Our task is to find the biaxial strain in its plane at which ZnPbSe2 (single layer) has a mean nearest-neighbour distance of 2.6150 Å, within 0.0030 Å. Calculations with PET-OMat-S+D3(BJ), run in UPET, will answer it. Only the settings 0, +1.5, +3 and +4.5 % are open to calculation, and no values in between can be tried.

We begin at 0 % and obtain 2.5987 Å.

So far the value is too low. Physics gives a clear hint here: stretching a crystal usually moves its atoms apart. Following that hint, we move to +3 % and obtain 2.6344 Å.

A linear estimate from the last two runs puts the target near +1.4 %. The nearest setting we can use is +1.5 %, and it gives 2.6154 Å.

This result lies within the tolerance, which completes the search.